Calculations at the RPBE level in SIESTA are used here to find, one by one, which of 10 crystals that contain titanium has a maximum zone-centre phonon frequency without LO shift of 357.4 cm⁻¹, within 6.0 cm⁻¹.

Listed here is volume per atom for the candidates, as found in earlier calculations.

```
candidate                  volume per atom (Å³)
TiNbCl6 (Fm-3m)                           28.71
SrTiO3 (cubic perovskite)                 12.47
TiO2 (I4_1/amd)                           11.97
TiMoN2 (P-3m1)                            10.06
TiCdSO2 (P4/mmm)                          15.31
PbTiO3 (cubic perovskite)                 12.78
BaTiO3 (cubic perovskite)                 13.34
TiC (rock salt)                           10.38
TiN (rock salt)                            9.78
TiWC (P3m1)                               12.83
```

For crystals that contain titanium, earlier results indicate that maximum zone-centre phonon frequency without LO shift mostly falls where volume per atom is larger. The search uses this to pick candidates.

1. A first calculation on TiN yields 492.3 cm⁻¹.
2. Too high. Next is BaTiO3, whose volume per atom of 13.34 Å³ is larger, with a result of 443.7 cm⁻¹.
3. Since the result is above the target, TiCdSO2 is chosen next for its larger volume per atom of 15.31 Å³. Its result is 428.1 cm⁻¹.
4. Since the result is too high, TiNbCl6 is chosen next for its larger volume per atom of 28.71 Å³, and it gives 353.8 cm⁻¹.

That matches 357.4 cm⁻¹ closely enough, so the search stops after four runs.